For BaSnO3 (cubic perovskite), the biaxial strain in the (001) plane that gives a minimum direct gap of 1.71 eV, within 0.02 eV, is sought with G0W0@PBE calculations in VASP 6.6.1. The structures used here were relaxed with PBE in advance. Only the settings -0.5, 0, +0.5 and +1 % are available for runs.

A first calculation at -0.5 % yields 1.96 eV. The first run used the extreme setting and gave a value that is too high, so only settings on one side remain. The next is 0 %, which gives 1.84 eV. The last two runs, joined by a straight line, point to about +0.54 %. +0.5 % is the closest available and gives 1.71 eV. This is within tolerance of the target, 1.71 eV, and the search ends after three runs.